## The strain along [001] under uniaxial stress at which TiSnPb2O6 (P4mm) reaches a given minimum direct gap

The question here is what strain along [001] under uniaxial stress brings the minimum direct gap of TiSnPb2O6 (P4mm) to 2.14 eV, within 0.01 eV. Runs with PBEsol in Quantum ESPRESSO are used to find it. The settings covered by the runs are -0.5, 0, +0.5 and +1 %. No other settings can be checked with this data.

At 0 %, the first calculation gives 2.09 eV. This is too low. With one run it is not yet clear which way to go, so a second run is made at +1 %. It gives 2.18 eV. A linear estimate from the last two runs gives about +0.56 %. The next run is therefore at +0.5 %, the nearest available setting, and the result is 2.13 eV. At +0.5 %, the value of 2.13 eV is close enough to 2.14 eV, and the search stops there after three runs.